## Al2AsP (Pm): dependence of the mean nearest-neighbour distance on share of As replaced by Sb

The aim is to find the share of As replaced by Sb at which the mean nearest-neighbour distance of Al2AsP (Pm) equals 2.4478 Å to within 0.0030 Å. Calculations were performed with r2SCAN in VASP. Within this data set, the setting takes the values 0, 33.3, 66.7 and 100 % only.

At 66.7 %, the first calculation yields 2.4311 Å. This is below the target. A single run does not show which direction to take, so a second run was made at 0 %, giving 2.3923 Å. A straight line through the last two runs reaches the target at about 95 %. The nearest available setting is 100 %, which gives 2.4498 Å. This is within the tolerance, and the search ends after three runs.